**Matching a required maximum gap near the Fermi level within aluminium-doped crystals**

We search 14 aluminium-doped crystals for a maximum gap near the Fermi level of 1.598 eV within 0.060 eV, running rev-vdW-DF2 in VASP 6.6.1 on one candidate after another. The following table gives the distance to the site's neighbours of the candidates, taken from earlier calculations.

```
candidate  crystal structure                                                                defect  mean distance to neighbours (Å)
GeSiC2                 P-6m2                                            Al-doped, cell of 36 atoms                            1.905
WMoS4                  P-6m2  Al-doped, +1.6% biaxial strain in the (0001) plane, cell of 24 atoms                            2.414
Ga3InSe3S               P3m1                                            Al-doped, cell of 32 atoms                            2.435
GeBi2Te4                R-3m                                            Al-doped, cell of 28 atoms                            2.938
SnPbTe2                 Amm2                                            Al-doped, cell of 24 atoms                            2.827
SiC                    P-6m2                                            Al-doped, cell of 36 atoms                            1.881
MoTeSe                 P-6m2                                            Al-doped, cell of 24 atoms                            2.586
BN                     P-6m2                                            Al-doped, cell of 36 atoms                            1.754
Ge2SeS                Pmn2_1                                            Al-doped, cell of 32 atoms                            2.300
HfSnS4                 P-3m1                                            Al-doped, cell of 24 atoms                            2.465
PbO                   P4/nmm                                            Al-doped, cell of 32 atoms                            1.843
ZrSnSe3S                P3m1                                            Al-doped, cell of 24 atoms                            2.598
SnCl2                   Pnma                                            Al-doped, cell of 24 atoms                            2.801
GeSb2S4                  R3m                                            Al-doped, cell of 28 atoms                            2.234
```

Earlier results for aluminium-doped crystals show that a larger distance to the site's neighbours mostly goes with a smaller maximum gap near the Fermi level. This guides the choice of the next candidate. The first candidate is Al-doped Ge2SeS, with a maximum gap near the Fermi level of 0.648 eV. That is too low, so the next candidate has a smaller distance to the site's neighbours: Al-doped SiC, at 1.881 Å. It gives 1.314 eV. Below target. Next comes Al-doped BN, with a smaller distance to the site's neighbours (1.754 Å), and the result is 3.535 eV. The straight line through the two latest results hits the target near a distance to the site's neighbours of 1.865 Å. Al-doped PbO, at 1.843 Å, is the nearest remaining choice and returns 1.563 eV. That value meets the target, which identifies this crystal and ends the search.